Density of In6SbAs4P (Cm) as a function of share of In replaced by Al

Runs in the unnamed plane-wave code with PBEsol are used to find the share of In replaced by Al at which the density of In6SbAs4P (Cm) comes to 3.87 g/cm³, to within 0.08 g/cm³. The choice is restricted to 0, 33.3, 50, 83.3 and 100 %.

The first run, at 0 %, gives 5.51 g/cm³. Since the first run sat at the edge of the available settings and its value was too high, the remaining settings all lie on one side. Of these, 33.3 % is tried next and gives 5.00 g/cm³. The step was in the right direction but fell short. A run at 50 % gives 4.70 g/cm³. On a linear estimate the target lies at about 96 %. The nearest setting that can be used is 100 %. It gives 3.64 g/cm³. A straight line through the last two runs reaches the target at about 89 %. The nearest available setting, 83.3 %, gives 4.03 g/cm³. The search ends without a match. 83.3 % and 100 % are neighbours among the available settings, and their results bracket 3.87 g/cm³, yet both fall outside the tolerance. The closer one is 83.3 %, with 4.03 g/cm³. Linear interpolation puts the target at about 90 %.